Out of 10 crystals of space group R3m, the goal is one with a maximum atomic spin moment of 6.77 μB, within 0.20 μB. Candidates are calculated one after another with PBE+U in VASP.

Earlier calculations give the following volumes per atom for the candidates:

```
candidate     volume per atom (Å³)
Ba2Gd3Al9                     23.9
LiMn5O7F                      11.5
Co5NiO8                        9.6
RbCr11O17                     13.0
Mn3PO7                        12.3
Nb3VPt4O13                    13.6
Ca3GdRh20Sb6                  17.6
CdFe4NiO8                     11.6
Ba2Ca2GdGe9                   24.3
LiCr11O17                     12.9
```

Among crystals of space group R3m, a larger volume per atom has mostly gone together with a larger maximum atomic spin moment in earlier results, and we can use that to pick candidates. I started with Ba2Ca2GdGe9, which gives 6.98 μB. To bring the value down, the next candidate needs a smaller volume per atom. That is Ba2Gd3Al9, with 23.9 Å³, which gives 7.02 μB. That goes against the rule of thumb: Ba2Gd3Al9 is further from the target, so the volume per atom alone doesn't decide it. We are above the target, so I chose Ca3GdRh20Sb6, which has a smaller volume per atom (17.6 Å³). The calculation gives 6.89 μB. So this crystal is the one, found after three runs.